The task is to find, among 10 crystals that contain tin, a crystal with a band gap of 1.7 eV, to within 0.1 eV. Each candidate is calculated separately with PBEsol+D3 in SIESTA. Before these calculations, each structure had been relaxed with PBE.

We start from what is known. The following table lists the mean atomic mass of each candidate.

```
candidate           mean atomic mass (u)
Mg2GeSnN4 (Pc)                     37.00
SrSnO3 (P4/mbm)                    50.87
ZnCdSn4O6 (Cm)                     62.39
Mg2SnO4 (Pbam)                     33.05
Sn3N4 (P6_3/m)                     58.88
Zn2HgSn3P6 (P-4m2)                 72.78
GeSnO4 (I4_1/a)                    42.56
SnO2 (Pa-3)                        50.24
Si3GeSn2N8 (C2)                    36.17
Si2GeSn3N8 (Pm)                    42.64
```

Earlier results for crystals that contain tin show that those with a higher mean atomic mass mostly have a smaller band gap. We use this to guide the choice.

1. First in line is Sn3N4. The calculated band gap is 0.0 eV.
2. That is too low, so next we pick a crystal with a lower mean atomic mass: Mg2SnO4, at 33.05 u. It gives 2.5 eV.
3. A straight line through the last two results puts the target at a mean atomic mass of about 41.32 u. Of the crystals left, GeSnO4 comes nearest, with 42.56 u. It gives 0.7 eV.
4. Drawing a straight line through the last two results, we expect the target near a mean atomic mass of 37.28 u. The closest remaining candidate is Mg2GeSnN4 at 37.00 u, and it gives 1.7 eV.

That is close enough to 1.7 eV, and the search ends with this crystal.